G0W0@PBE calculations in VASP 6.6.1 are used to identify, among 13 crystals that contain germanium, a crystal whose minimum direct gap equals 2.187 eV within 0.200 eV. One candidate is calculated at a time. The crystal structures were not relaxed in these calculations but taken from a prior relaxation with PBEsol. The table below lists the previously known mean atomic mass of each candidate.

| candidate | structure | mean atomic mass (u) |
|---|---|---|
| Si4GeSn | I-4m2 | 50.6 |
| TiPtGe | half-Heusler | 105.2 |
| Ge2SnO6 | C2 | 40.0 |
| TiPdGe | half-Heusler | 75.6 |
| CsGeI2Cl | P4/mmm | 99.0 |
| Ti3GeO8 | P2/m | 28.7 |
| GeSnO4 | I4_1/a | 42.6 |
| Os4Si3Ge | R3 | 114.7 |
| SiGeS4 | I-4 | 38.2 |
| SiGeO4 | C222_1 | 27.5 |
| TiNiGe | half-Heusler | 59.7 |
| Si3GeO8 | Pmmm | 23.7 |
| Ca2Ge | antifluorite | 50.9 |

Candidates are selected on the basis that, for crystals that contain germanium, earlier results mostly link a higher mean atomic mass with a smaller minimum direct gap. The search begins with SiGeS4, for which a minimum direct gap of 4.101 eV is calculated. As the result is too high, TiNiGe is calculated next, its mean atomic mass of 59.7 u being higher. It yields 2.027 eV. This result is within the tolerance, so this crystal was identified as the one sought.